## Screening crystals that contain magnesium for a crystal with a given density

We search among 12 crystals that contain magnesium for a crystal with a density of 0.689 g/cm³, within 0.100 g/cm³. We calculate the density for one candidate at a time with PBEsol in GPAW 26.7.0.

We list the known mean atomic mass of the candidates below.

```
candidate            mean atomic mass (u)
Li7Mg (P-6m2)                           9
Mg4Se3S (P-43m)                        46
MgZn2 (P6_3/mmc)                       52
Mg2Zn4Te3Se3 (P3m1)                    77
MgHg2Te2Se (Imm2)                     127
MgHf4Pt (C2/m)                        156
CaMgCrO4 (I4mm)                        26
MgGeN2 (Pna2_1)                        31
MgSn2SeS2 (I4/mmm)                     67
KMgBi (P4/nmm)                         91
BaMgCdTeO6 (F-43m)                     50
MgGeO3 (R-3)                           29
```

We select candidates using earlier results for crystals that contain magnesium, in which a higher mean atomic mass mostly accompanies a higher density.

For KMgBi, the first candidate, the calculation gives 4.585 g/cm³. A lower mean atomic mass should lower the result, so we calculate MgGeN2, with 31 u, and find 4.369 g/cm³. Since the result is too high, the next candidate has a lower mean atomic mass. Li7Mg (9 u) gives 0.747 g/cm³. The crystal thus meets the target of 0.689 g/cm³, and no further candidate is needed.